Task: find the strain along [0001] under uniaxial stress at which Si5SnC6 (P3m1) has a band gap of 1.907 eV ± 0.010 eV, using GFN1-xTB in tblite. You can run the calculation at -2, -1, 0, +1 and +2 %, but at no other setting.

We start at +2 % and obtain 1.709 eV.

Since the first run, at an extreme setting, came out too low, the search can only move in one direction. +1 % is next and yields 1.778 eV.

The linear estimate from the last two runs is about −0.9 %, so the next run is at −1 %, the closest available setting: 1.900 eV.

That meets the target 1.907 eV within the tolerance. Search complete after three runs.